We look for the share of Mo replaced by Au at which the volume per atom of Mo (bcc) reaches 16.83 Å³ within 0.10 Å³, and answer this with PBE calculations in VASP. Only the settings 0, 33.3, 50, 83.3 and 100 % are open to calculation.

The first run, at 83.3 %, gives 17.60 Å³. To find the direction from a value that is too high, we add a run at 33.3 %, which yields 16.53 Å³. From a linear estimate through the last two runs, the target lies at about 47 %. The closest setting we can use is 50 %, which gives 16.88 Å³. This lies within the tolerance of the target, so the search ends.